Finding the pressure that gives AlFe3 (Fm-3m) the wanted maximum atomic spin moment

So here's the problem: for AlFe3 (Fm-3m), what pressure gives a maximum atomic spin moment of 2.311 μB, to within 0.005 μB? We'll work it out with PBEsol calculations in FLEUR. The set of possible runs is limited to 0, 2.5, 5 and 10 GPa.

The first run, at 10 GPa, gives 2.231 μB. So the opening run was at the edge of the range, and it gave too low a value. There is no room to go further out, which means every remaining candidate is on one side. We take 2.5 GPa next and get 2.313 μB.

Since this is within the tolerance of the target value, there is no need for another run. If we interpolate between the runs, exactly 2.311 μB would come at about 2.68 GPa.